## Search over strain along [001] under uniaxial stress for a target mean nearest-neighbour distance in Si4GeC3 (Amm2)

The objective was a mean nearest-neighbour distance of 1.963 Å (tolerance 0.001 Å) for Si4GeC3 (Amm2), adjusted through the strain along [001] under uniaxial stress. Runs were done in the unnamed plane-wave code with r2SCAN. The available runs covered -2, -1, 0, +1 and +2 %, and nothing in between or beyond.

The starting point was 0 %. The result was 1.958 Å. Because stretching a crystal usually moves its atoms apart, and because the value so far was too low, the search continued with +1 %. This run gave 1.960 Å. A linear estimate from the last two results put the target at about +2.5 %. The run was made at +2 %, the closest setting, and gave 1.962 Å. This was within the tolerance, and the search ended after three runs.